### Finding the biaxial strain in the (010) plane that gives BaMgMnO3 (Imm2) a target mean nearest-neighbour distance

I look for the biaxial strain in the (010) plane that gives BaMgMnO3 (Imm2) a mean nearest-neighbour distance of 2.1280 Å, within 0.0030 Å. Method: PBE, run in VASP. The available settings are -3, -2, -1 and 0 %, and nothing in between.

At 0 % the result is 2.1830 Å. I need to correct a value that is too high. Given that stretching a crystal usually moves its atoms apart, the setting to try is -2 %. It yields 2.1500 Å. The last two points, joined by a straight line, put the target near -3.3 %. Closest available: -3 %. It gives 2.1290 Å. This result is within the tolerance, so no further runs are needed.